We want to find the share of B replaced by Ga at which the longitudinal speed of sound of BN (zinc blende) reaches 8.261 km/s, within 0.400 km/s. To answer this, we run calculations with PBEsol in VASP. Our runs are limited to the settings 0, 25, 50, 75 and 100 %.

At 0 %, our first run yields 16.056 km/s.

I start at one end of the range, and the result is too high. This leaves settings on one side only. With 25 %, the value becomes 11.747 km/s.

Drawing a straight line through the last two results, we place the target at about 45 %. At 50 %, the nearest setting we can use, the result is 9.676 km/s.

We fit a straight line to the last two runs and find the target at roughly 67 %. Running at 75 %, the nearest available setting, gives 8.337 km/s.

The search stops here, with four runs in total, because this value matches 8.261 km/s closely enough.